### Finding the biaxial strain in its plane that gives HfSeS (single layer) a chosen electron affinity

At which biaxial strain in its plane does the electron affinity of HfSeS (single layer) reach 5.29 eV, to within 0.01 eV? We answer this with LDA calculations in GPAW 26.7.0. We took the structures as relaxed with r2SCAN and did not relax them again. Only the settings -1, 0, +1 and +2 % are available for runs.

At 0 %, the first result is 5.33 eV. The result lies too high. A single run shows no direction, so we add one at +1 %, giving 5.29 eV. That is close enough to the target of 5.29 eV, and the search stops.